Solution: choosing among crystals of space group Cm that contain oxygen by volume per atom

Here the candidates are 10 crystals of space group Cm that contain oxygen, and the target is a volume per atom of 17.8 Å³ within 0.2 Å³. We compute it with vdW-DF-cx in SIESTA 5.4.2 for one crystal at a time. The following table gives the known mean atomic mass of each candidate.

```json
[
  {"candidate": "HfAg2SnO4", "mean atomic mass (u)": 72.12},
  {"candidate": "Mn3InAuO8", "mean atomic mass (u)": 46.51},
  {"candidate": "BaSr2CdFe2O6", "mean atomic mass (u)": 52.72},
  {"candidate": "MgZn5O6", "mean atomic mass (u)": 37.27},
  {"candidate": "BaSn3O4", "mean atomic mass (u)": 69.68},
  {"candidate": "Mg2Zn3CdO6", "mean atomic mass (u)": 37.76},
  {"candidate": "AlGaIn2O6", "mean atomic mass (u)": 42.23},
  {"candidate": "TaNb3N4O4", "mean atomic mass (u)": 48.31},
  {"candidate": "HfCu2SnO4", "mean atomic mass (u)": 61.04},
  {"candidate": "GeSnO2", "mean atomic mass (u)": 55.83}
]
```

In earlier work on crystals of space group Cm that contain oxygen, crystals with a higher mean atomic mass mostly had a larger volume per atom. We rely on this trend, within crystals of space group Cm that contain oxygen, to pick the next candidate. Starting with Mg2Zn3CdO6, we find a volume per atom of 12.8 Å³. With the value too low, the next choice is BaSn3O4, which has a higher mean atomic mass of 69.68 u and gives 17.9 Å³. We have found the crystal we were looking for, after two runs.